**Strain along [001] under uniaxial stress as a handle on the volume per atom of Na2In2GeS6 (Cc)**

For Na2In2GeS6 (Cc), the task is to tune the strain along [001] under uniaxial stress until the volume per atom is 25.45 Å³ to within 0.02 Å³. The calculations were done with PET-MAD-S 1.6 in UPET. We can only run at -1.6, -0.8, 0, +0.8 and +1.6 %, which means the closest match among those is the best we can report.

The first setting tried is +0.8 %, which gives 25.73 Å³.

The value so far is too high. Since stretching a crystal usually gives it more volume, the next setting to try is 0 %, which gave 25.64 Å³.

A straight-line fit to the last two runs points to about −1.69 %. The nearest setting is −1.6 %, with a result of 25.45 Å³.

This one is inside the tolerance, which ends the search.

Below is the full list of runs, in the same order as they were carried out.

| strain (%) | volume per atom (Å³) |
|---|---|
| 0.8 | 25.73 |
| 0 | 25.64 |
| −1.6 | 25.45 |